## Screening films with (0001) faces to match a target ionisation energy

In this example we had 10 films with (0001) faces and wanted to find one with an ionisation energy of 8.6 eV, within 0.1 eV. We calculated the ionisation energy with LDA in GPAW, one candidate at a time. The structures used here came from an earlier relaxation with PBE. Before starting, we collected the band gap of every candidate from earlier calculations, as shown in the following table.

```
candidate,crystal structure,film,band gap (eV)
GeO2(0001),P3_221,9.6 Å,3.35
AlGaO3(0001),R-3,8.9 Å,3.43
Al2O3(0001),R-3c,13.1 Å,4.77
GaP(0001),R-3m,6.4 Å,1.46
Cu6Ag2SeO3(0001),–,"12 Å, Se at the surface",0.90
Ge(0001),P6_3/mmc,"6.7 Å, H-capped",0.51
SnO2(0001),P3_221,10.6 Å,1.63
Cu3AgO2(0001),–,"12 Å, O at the surface",0.79
SiO2(0001),P3_221,11.0 Å,3.56
MgGeO3(0001),R-3,13.9 Å,3.48
```

Among films with (0001) faces, a larger band gap had mostly gone together with a higher ionisation energy in earlier results. This pattern helped us decide which candidate to try.

The search started with Ge(0001). The calculation gave 4.6 eV. The last value was too low, so we looked for a larger band gap. With 3.56 eV, SiO2(0001) fit, and it gave 8.6 eV. The value lay within the tolerance, so this crystal was the one, and the search was complete after two runs.